## Which of the films with (10-10) faces has the wanted surface energy

Here the target is a surface energy of 0.353 J/m², within 0.060 J/m². There are 15 films with (10-10) faces to choose from. We work through them one at a time with CHGNet 0.3.0 in the chgnet package. We start from known values. Earlier calculations give the mean nearest-neighbour distance listed here for each candidate.

```
candidate          crystal structure    film  mean nearest-neighbour distance (Å)
GaN(10-10)                  wurtzite   5.6 Å                                1.877
AlIn2P3(10-10)                 P-3m1   6.5 Å                                2.483
FeGe(10-10)                   P6/mmm   5.7 Å                                2.390
Mg2ZnO3(10-10)                 P-3m1   5.2 Å                                1.974
Ti(10-10)                        hcp  15.1 Å                                2.766
VP(10-10)                  NiAs type  10.9 Å                                2.356
Y(10-10)                         hcp   9.3 Å                                3.466
Ag(10-10)                   P6_3/mmc   7.6 Å                                2.891
RhPb(10-10)                   P6/mmm   6.5 Å                                2.693
TiCoSi(10-10)                  P-62m  10.3 Å                                2.393
FeSe(10-10)                NiAs type  13.3 Å                                2.509
MgCd5SeS5(10-10)                P31m   6.2 Å                                2.502
PdTe2(10-10)               CdI2 type  14.1 Å                                2.702
Mg6Te2SeS3(10-10)               P31m   6.4 Å                                2.477
CrAg2O2(10-10)                 P-3m1   7.6 Å                                2.081
```

Earlier work on films with (10-10) faces helps here. In those crystals, the surface energy mostly falls as the mean nearest-neighbour distance rises. So we pick candidates accordingly.

We begin with PdTe2(10-10). It gives 0.164 J/m². The result is below the target. We move to FeSe(10-10), with a smaller mean nearest-neighbour distance of 2.509 Å. Its result is 0.344 J/m². The search ends here. This crystal is the one.